## The volume per atom of crystals that contain silicon and the choice of one crystal to match a target

We searched among 10 crystals that contain silicon for one with a volume per atom of 26.921 Å³, within 0.700 Å³, calculating the volume per atom of one candidate at a time with AM05 in ABINIT 10.8.3. The known mean atomic mass of each candidate is given below.

| candidate | structure | mean atomic mass (u) |
|---|---|---|
| SiGe | zinc blende | 50.36 |
| Hf2SiN4 | spinel | 63.01 |
| HfSiC2 | R3m | 57.65 |
| SiC | P6_3mc | 20.05 |
| SiSn7 | P3m1 | 107.38 |
| HfSiC2 | P3m1 | 57.65 |
| TaIrSi | half-Heusler | 133.75 |
| SiSn | P6_3mc | 73.40 |
| SiSn | wurtzite | 73.40 |
| Ge2SiN4 | spinel | 32.77 |

Earlier data on crystals that contain silicon showed a higher mean atomic mass mostly paired with a larger volume per atom. The next candidate was chosen with this in mind. A first run was made for HfSiC2 (P3m1), giving 12.943 Å³. The value lay below the target, so the search moved to a higher mean atomic mass. For SiSn7, with 107.38 u, the calculation gave 33.099 Å³. Being too high, the result led to the choice of SiSn (P6_3mc), a crystal with a lower mean atomic mass of 73.40 u, which yielded 27.001 Å³. The value was close enough to 26.921 Å³, and the search stopped with this crystal.